**Step by step: reaching a chosen volume per atom in ZrCo6SiGe5 (P6mm) by changing the biaxial strain in the (0001) plane**

Here we search for the biaxial strain in the (0001) plane that gives ZrCo6SiGe5 (P6mm) a volume per atom of 12.9 Å³, with a tolerance of 0.1 Å³, by running LAK calculations in VASP 6.6.1. Runs are available at -3, -1.5, 0, +1.5 and +3 % and at no other settings.

Our starting point is 0 %, which gives 13.2 Å³. It helps to recall that stretching a crystal usually gives it more volume. With the value too high, this points us toward -3 %, which gives 12.6 Å³.

From a linear estimate through the last two runs we get about -1.5 %, so we run at the nearest available setting, -1.5 %. It gives 12.9 Å³. We are now close enough to the target of 12.9 Å³, and the search is complete after three runs.